Target: a volume per atom of 24.03 Å³, within 0.40 Å³, among 11 crystals that contain lead. Candidates are calculated one at a time with MACE-MPA-0 in MACE 0.3.16.

The table lists the mean atomic mass of each candidate, known beforehand.

| candidate | structure | mean atomic mass (u) |
|---|---|---|
| CaHf2PbO6 | Pmm2 | 70.0 |
| Pd2PbO3 | Cmmm | 78.0 |
| GeSnPb4C4 | Imm2 | 106.8 |
| PbBrF | P4/nmm | 102.0 |
| AlGaPbTe4 | I222 | 116.3 |
| SrHf2PbO6 | Pmm2 | 74.8 |
| BaAl2PbO6 | R32 | 49.4 |
| MgHfTiPbO6 | R3m | 55.4 |
| GePb2O6 | C222 | 64.8 |
| GeSnPb5C5 | Cm | 107.3 |
| Ag2SnPbO4 | P-6m2 | 75.7 |

For crystals that contain lead, earlier results indicate that mean atomic masses and volumes per atom mostly rise together. Candidates are chosen accordingly. AlGaPbTe4 is calculated first: 33.02 Å³. A candidate with a lower mean atomic mass should bring the value down. The next one is Ag2SnPbO4, whose mean atomic mass is 75.7 u, and it gives 17.54 Å³. That is too low. Next comes a crystal with a higher mean atomic mass: PbBrF, at 102.0 u. It gives 23.89 Å³. This crystal matches the target of 24.03 Å³. The search ends after three runs.